Adjusting the biaxial strain in its plane to reach a wanted electron affinity in SiGeSn2Se8 (single layer)

Our target is an electron affinity of 5.67 eV for SiGeSn2Se8 (single layer), with a tolerance of 0.02 eV. The quantity to vary is the biaxial strain in its plane. Calculations are done with PBE in VASP. Only the settings 0, +1.2, +2.4 and +4.8 % are available for the calculations.

A first calculation at 0 % yields 5.57 eV. A first result below the target at the outermost setting leaves only one direction open. The search therefore turns to +2.4 % and finds 5.74 eV. We draw a straight line through the last two results. It meets the target near +1.4 %. We run at +1.2 %, the closest setting, and get 5.66 eV. The tolerance is met. The search took three runs.

All runs from this exercise are collected in the following table. The order is the order of calculation.

| strain (%) | electron affinity (eV) |
|---|---|
| 0 | 5.57 |
| 2.4 | 5.74 |
| 1.2 | 5.66 |